To identify a crystal with a longitudinal speed of sound of 3.22 km/s (tolerance 0.10 km/s) among 9 crystals of space group Pc, candidates were calculated sequentially with PET-MAD-S 1.6 in UPET. Values of volume per atom for each candidate, from earlier calculations, are listed below.

```
candidate      volume per atom (Å³)
Cu3AsSe4                     21.373
HfWO4                        10.944
HfWS4                        18.875
AlGaAsN                      17.407
HfTiSe4                      21.658
TaNbAs2                      17.471
ZrWO4                        11.052
HfWSe4                       22.060
ZnCd2HgTe2Se2                30.365
```

The selection uses a trend from earlier results for crystals of space group Pc: where the volume per atom is larger, the longitudinal speed of sound is mostly lower. For HfWSe4, the first candidate, the calculated longitudinal speed of sound is 4.10 km/s. Above target. Next is ZnCd2HgTe2Se2, with a larger volume per atom (30.365 Å³). Result: 3.28 km/s. This is the required crystal. The search is complete after two runs.